The aim of this search is the strain along [001] under uniaxial stress that brings the uniaxial stress of Si4Ge5Sn (I-4) to -1.414 GPa within 0.200 GPa. All runs use PBEsol in GPAW. I can only run calculations at the following settings: -1.6, -0.8, +0.8 and +1.6 %.

At +1.6 % I get 1.581 GPa.

The value so far was too high. Since more stretching needs more tensile stress, I moved to +0.8 %, on the side this points to, and obtained 0.784 GPa.

Fitting a line to the last two runs puts the target at about -1.41 %, so I went to -1.6 % as the nearest setting. It gives -1.515 GPa.

This is within the tolerance, so I stopped the search after three runs.